**Matching a wanted in-plane stress in KCd4P3 (R-3m) by changing the biaxial strain in the (0001) plane**

You want to know what biaxial strain in the (0001) plane brings the in-plane stress of KCd4P3 (R-3m) to -2.08 GPa, give or take 0.30 GPa. I find out with PET-OMAD-S in UPET 0.3.1. The available runs cover -3, -1.5, +1.5 and +3 %, with nothing in between.

Starting at +3 %, I get a value of 2.94 GPa.
So far the value comes out too high. I choose -1.5 % next because more stretching needs more tensile stress, and it gives -1.90 GPa.
This meets the target -2.08 GPa within the tolerance, so no further runs are needed.